Target: a volume per atom of 24.68 Å³, within 0.60 Å³, among 12 crystals of space group Immm. Each candidate is calculated in turn with PBE in VASP.

The mean atomic mass of each candidate is already known:

```
candidate    mean atomic mass (u)
Er6InCo2                      137
K3BrCl2                        45
HfTi4N5                        44
TiNbB4                         31
TiSn3O8                        44
Zn2Cu3                         64
InNi2Sb                        88
ScGa6Fe6                       61
Tb3Ga8Ni2Ir                    96
ZrTi2V2N5                      36
Tm12Mn5Sb                     135
HfTiGe2O8                      42
```

For crystals of space group Immm, earlier results show mean atomic masses and volumes per atom rising together in most cases, and the choice of candidates follows this.

First, ScGa6Fe6 is calculated: 13.89 Å³.

To raise the result, Tb3Ga8Ni2Ir is chosen for its higher mean atomic mass of 96 u. It gives 17.65 Å³.

Too low, so we move to a higher mean atomic mass: Tm12Mn5Sb, with 135 u, gives 23.98 Å³.

Since the value falls short of the target, Er6InCo2 follows, with a higher mean atomic mass (137 u) and a result of 24.40 Å³.

This crystal satisfies the target within tolerance and is the one sought.